## Matching a set ionisation energy among films with (11-20) faces

This search goes through 14 films with (11-20) faces, one at a time, until one shows an ionisation energy of 4.57 eV within 0.05 eV. Method: PW91 in VASP. The crystal structures had been relaxed with PBE before these calculations.

Known band gap of the candidates, taken from earlier calculations:

| candidate | crystal structure | film | band gap (eV) |
|---|---|---|---|
| LiAlO2(11-20) | R-3m | 12.7 Å | 3.58 |
| Sn5Se3S2(11-20) | R-3m | 8.4 Å | 0.89 |
| ZnCdO2(11-20) | R3m | 6.9 Å | 0.92 |
| SnPb2Se2S(11-20) | P3m1 | 8.6 Å | 1.00 |
| Si2Sn(11-20) | P3m1 | 4.1 Å, H-capped | 2.02 |
| Li2TaSbO6(11-20) | R-3 | 10.4 Å | 2.26 |
| Hg2PBr(11-20) | R3m | 8.7 Å | 1.37 |
| SnGeSiC(11-20) | P3m1 | 7.5 Å | 0.16 |
| CaCd2As2(11-20) | P-3m1 | 4.5 Å | 1.06 |
| Ga2CS(11-20) | R3m | 7.0 Å | 0.98 |
| SiC2(11-20) | P3m1 | 5.9 Å | 0.39 |
| Si5C(11-20) | P3m1 | 3.6 Å | 0.63 |
| ZnCdTe2(11-20) | R3m | 6.8 Å | 1.58 |
| GaInSbAs(11-20) | R3m | 8.8 Å | 0.78 |

In films with (11-20) faces, band gap is a useful guide, since earlier results mostly pair a larger band gap with a higher ionisation energy.

The first candidate is ZnCdTe2(11-20). Its ionisation energy comes out as 5.33 eV.

The value lies above the target. A smaller band gap is called for, and Si5C(11-20), at 0.63 eV, gives 5.08 eV.

That is too high, so the next candidate should have a smaller band gap: SnGeSiC(11-20), with 0.16 eV, which gives 4.59 eV.

Found after three runs: this crystal is within the tolerance of the target value.